The aim is the biaxial strain in the (11-20) plane at which AlGaAsP (R3m) has a mean nearest-neighbour distance of 2.368 Å (tolerance 0.001 Å). Runs were done with PET-OMAD-S in UPET 0.3.1. Only -1, -0.5, 0, +0.5 and +1 % can be run, and nothing in between.

The initial calculation at 0 % gives 2.383 Å. Current result: too high. Stretching a crystal usually moves its atoms apart, so the correction points one way, and -0.5 % is the next run. It gives 2.376 Å.

A straight line through the last two runs hits the target at about -1.07 %. The nearest available setting is -1 %, which gives 2.368 Å. That is within the tolerance of the target, so the search stops here after three runs.